Matching a wanted density of states near the Fermi level within crystals of space group Pmm2 that contain aluminium

We have 12 crystals of space group Pmm2 that contain aluminium and want one whose density of states near the Fermi level is 0.644 states/eV per atom, give or take 0.030 states/eV per atom. The density of states near the Fermi level is calculated with PBE in CP2K, one candidate at a time.

Earlier calculations already give the mean nearest-neighbour distance of each candidate, listed below.

```
candidate   mean nearest-neighbour distance (Å)
Al3Ni3Ru2                                  2.50
Ta3Al3Ru2                                  2.67
AlInSbN                                    2.21
AlBPN                                      1.80
TiAl3                                      2.79
Al4SbP2N                                   2.20
Ta3Nb3Al2                                  2.64
AlGaB2P4                                   2.16
Al5NiAg2                                   2.61
Nb3Al2Mo3                                  2.61
KAlTeS                                     2.60
Al4NiCu2Pt                                 2.55
```

We lean on earlier results for crystals of space group Pmm2 that contain aluminium, in which a larger mean nearest-neighbour distance mostly goes together with a higher density of states near the Fermi level. Our first calculation, for Al5NiAg2, gives 0.371 states/eV per atom. That is too low, so we moved to a crystal with a larger mean nearest-neighbour distance: TiAl3, at 2.79 Å. It gives 0.665 states/eV per atom. This is the one we were looking for, found after two runs.